# Screening crystals that contain silver for a chosen maximum zone-centre phonon frequency without LO shift

With LDA in VASP 6.6.1, the maximum zone-centre phonon frequency without LO shift of 9 crystals that contain silver is calculated in turn to find one within 8.0 cm⁻¹ of 211.4 cm⁻¹. The mean atomic mass of each candidate is already known:

<table>
<tr><th>candidate</th><th>structure</th><th>mean atomic mass (u)</th></tr>
<tr><td>AlAg3</td><td>Fm-3m</td><td>88</td></tr>
<tr><td>Ag2Au</td><td>CdI2 type</td><td>138</td></tr>
<tr><td>Cs2YAgF6</td><td>Fm-3m</td><td>58</td></tr>
<tr><td>CoAg</td><td>WC type</td><td>83</td></tr>
<tr><td>AgF</td><td>rock salt</td><td>63</td></tr>
<tr><td>Mg2GaAgTe4</td><td>I-42m</td><td>92</td></tr>
<tr><td>Li2AgSn</td><td>Heusler</td><td>60</td></tr>
<tr><td>Ag2S</td><td>antifluorite</td><td>83</td></tr>
<tr><td>AgGaS2</td><td>I-42d</td><td>60</td></tr>
</table>

In earlier results for crystals that contain silver, mean atomic mass and maximum zone-centre phonon frequency without LO shift mostly move in opposite directions, a higher mean atomic mass coming with lower values of maximum zone-centre phonon frequency without LO shift. The next candidate is chosen accordingly.

1. First comes Ag2S, which gives 86.1 cm⁻¹.
2. That is too low, so a crystal with a lower mean atomic mass comes next: Li2AgSn, with 60 u. It gives 365.8 cm⁻¹.
3. This is above the target. A candidate with a higher mean atomic mass should help, and AgF has one, at 63 u. Its result is 215.3 cm⁻¹.

This is the crystal that was looked for, and the search ends.